We sought the biaxial strain in the (001) plane at which the density of NbCrN (P4/nmm) reaches 7.88 g/cm³, within 0.02 g/cm³, using PET-OMat-S calculations in UPET. Runs are available at -1.2, 0, +1.2 and +2.4 % and at no other settings.

We began at 0 %, which yields 7.75 g/cm³. Given that stretching a crystal usually lowers its density, and that the value found so far is too low, the search continues at −1.2 %. The result there is 7.88 g/cm³. With the target of 7.88 g/cm³ now matched within the tolerance, the search ends after two runs.